Calculations with PBEsol (unnamed code) are used to find the pressure that brings the shortest interatomic distance of MgF2 (rutile) to 1.932 Å, within 0.008 Å. Calculations are available only at the following settings: -2, -1, 0, 0.9, 2.1, 4.5, 9, 15, 22.5 and 30 GPa.

The first setting, 4.5 GPa, yields 1.956 Å. The current value is too high. Since pressure usually brings the atoms closer together, the next run uses 9 GPa and gives 1.928 Å. This agrees with the target within the tolerance. The search ends after two runs. Interpolating between the calculated points, 1.932 Å is reached at about 8.357 GPa.